## Picking a crystal by Debye temperature from among crystals of three elements

We have 15 crystals of three elements, and we want the one whose Debye temperature comes to 314 K, give or take 10 K. Each candidate gets its own PET-OMAD-S calculation in UPET.

Earlier calculations give us the volume per atom of every candidate, as listed here:

| candidate | structure | volume per atom (Å³) |
|---|---|---|
| CsRbI2 | P4/mmm | 52.35 |
| NaGaSe2 | R-3m | 21.43 |
| RbLuTe2 | R-3m | 35.20 |
| TaW2Mo | Cmm2 | 16.03 |
| GaCuTe2 | I-42d | 26.92 |
| BaLiAs | P6_3/mmc | 26.46 |
| NbFeBi | half-Heusler | 18.06 |
| TiNbMo4 | P2/m | 15.62 |
| YInN2 | P4/nmm | 13.48 |
| Mg2Pt3O8 | P6_3mc | 11.33 |
| V3WSi2 | Fmm2 | 13.25 |
| Mo3PC2 | R32 | 11.58 |
| Ba2SnS3 | P-3m1 | 29.29 |
| Al5As2P3 | R3m | 21.40 |
| Sr2PI | R-3m | 33.27 |

Earlier results for crystals of three elements show that those with a larger volume per atom mostly have a lower Debye temperature, and we use this to guide the choice. We start with GaCuTe2, and its Debye temperature comes out as 215 K. As the result falls short of the target, NbFeBi, with a smaller volume per atom of 18.06 Å³, is calculated next and gives 294 K. Linearly, the last two results point to a volume per atom near 15.82 Å³. The closest candidate still open is TiNbMo4 at 15.62 Å³, which gives 372 K. Too high. TaW2Mo, whose volume per atom is 16.03 Å³, is larger in volume per atom and gives 313 K. So this crystal is the one we wanted, and we are done.